# AlN (rock salt): steering its minimum direct gap with the biaxial strain in the (110) plane

At which biaxial strain in the (110) plane does the minimum direct gap of AlN (rock salt) reach 5.855 eV, to within 0.020 eV? Calculations with PBE in VASP answer the question. The available runs cover -4.5, -3, -1.5 and 0 % and nothing in between.

Starting from -3 %, the calculation gives 5.763 eV. To see which way the value moves after a first result that is too low, we add a run at 0 % and obtain 5.410 eV.

The last change was in the wrong direction. A run at -4.5 %, on the other side, yields 5.861 eV. With the target reached within the tolerance, no further runs are needed. In total the search took three runs. An interpolation between the runs places exactly 5.855 eV near -4.41 %.

For reference, the runs appear below in the sequence in which they were made.

| strain (%) | minimum direct gap (eV) |
|---|---|
| -3 | 5.763 |
| 0 | 5.410 |
| -4.5 | 5.861 |